At which biaxial strain in the (001) plane does the strain normal to the plane of Si3N4 (Fd-3m) come to 0.546 %, within 0.100 %? Runs with PET-OMat-S in UPET 0.3.1 were made to find out. The set of settings was fixed in advance at -1.6, -0.8, +0.8 and +1.6 %, so runs could be made at these values only.

At +0.8 %, the first run gave -0.571 %. The value so far was too low. Since a crystal that is stretched in a plane usually gets thinner across it, the next run used -1.6 %, which gave 1.198 %. From the last two runs, a linear estimate pointed to about -0.72 %. At -0.8 %, the nearest setting available, the result was 0.591 %. The result fell within the tolerance, and no further runs were needed.